Finding the biaxial strain in the (001) plane that gives MgZnW2O8 (P2) a chosen maximum zone-centre phonon frequency without LO shift

We look for the biaxial strain in the (001) plane that brings the maximum zone-centre phonon frequency without LO shift of MgZnW2O8 (P2) to 860.80 cm⁻¹ within 0.50 cm⁻¹, calculating with PBE in VASP. The possible settings for a run are limited to 0, +1, +2 and +3 %, so the answer has to be found among these values.

Run 1 is made at 0 %. It gives 872.29 cm⁻¹. The value obtained at the extreme setting used first is too high. This leaves only the settings on one side to be examined, beginning with +1 %, for which the calculation gives 866.09 cm⁻¹. A straight line through the last two runs reaches the target at about +1.9 %. The nearest available setting is +2 %, which gives 861.79 cm⁻¹. The last step went the right way but not far enough, so the next run is at +3 %, further on. It gives 860.56 cm⁻¹. With this the target of 860.80 cm⁻¹ is met within the tolerance, and the search is complete. If the runs are interpolated, the setting for exactly 860.80 cm⁻¹ comes out at roughly +2.80 %.